HfMn3Fe3Ge6 (P2): finding the strain along [100] under uniaxial stress that gives the wanted maximum atomic spin moment

I looked for the strain along [100] under uniaxial stress that gives HfMn3Fe3Ge6 (P2) a maximum atomic spin moment of 1.73 μB, allowing 0.01 μB either way. The calculations use PBEsol in the unnamed plane-wave code. The available runs cover -2, -1, 0, +1 and +2 % and nothing in between.

Starting at 0 %, I obtain 1.83 μB. The result lies above the target. I do not yet know which way to go, so I try +2 %, which gives 1.91 μB. From a straight line through the last two runs I expect the target near -2.5 %, so I go to -2 %, the closest available. The result is 1.72 μB. This lies close enough to the target of 1.73 μB, and I stopped after three runs.